This study seeks the pressure that brings the mean nearest-neighbour distance of Al4Cu11Ag (P-4m2) to 2.56 Å, within 0.01 Å, by means of MACE-MPA-0 calculations with MACE. Calculations could be carried out only at 0, 3, 6 and 9 GPa.

The first run, at 9 GPa, gives 2.54 Å.

The value obtained so far is too low. Since pressure usually brings the atoms closer together, the next run used 3 GPa, which gave 2.58 Å.

A linear estimate from the last two runs gives about 6.0 GPa. The nearest setting that can be used is 6 GPa, yielding 2.56 Å.

This value lies within the tolerance, and the search therefore ends after three runs.

The table below lists each of the runs discussed, in the order of execution.

```
pressure (GPa)  mean nearest-neighbour distance (Å)
9                                              2.54
3                                              2.58
6                                              2.56
```